## Search for a target band gap among crystals that contain lutetium

Which of 10 crystals that contain lutetium has a band gap of 4.4 eV, within 0.2 eV? Candidates are calculated one at a time with PBE in SIESTA. Before the calculations, the structures were relaxed using PBEsol. The table lists the mean atomic mass of the candidates, which is already available.

| candidate | mean atomic mass (u) |
|---|---|
| LuHg (CsCl type) | 187.78 |
| LuYTa2O8 (P2) | 62.81 |
| LuCuS2 (P3m1) | 75.66 |
| LuYO3 (R3c) | 62.37 |
| Lu2CoRhC2 (Pmmm) | 89.30 |
| LuRe6Sn6 (P6/mmm) | 154.19 |
| LuScAl2O6 (P2_1/c) | 36.99 |
| LiLu4AlSe8 (F-43m) | 97.54 |
| LaLu2YB16 (Pm) | 37.54 |
| LaLuMgO4 (I4mm) | 57.45 |

Among crystals that contain lutetium, a higher mean atomic mass has mostly gone together with a smaller band gap in earlier results, and the choice was made accordingly.

For the first candidate, LuHg, the result is 0.0 eV. The result is too low, so a crystal with a lower mean atomic mass is chosen next: LuYO3, with 62.37 u. It gives 4.4 eV. Since the result agrees with 4.4 eV, this crystal is the one that was looked for.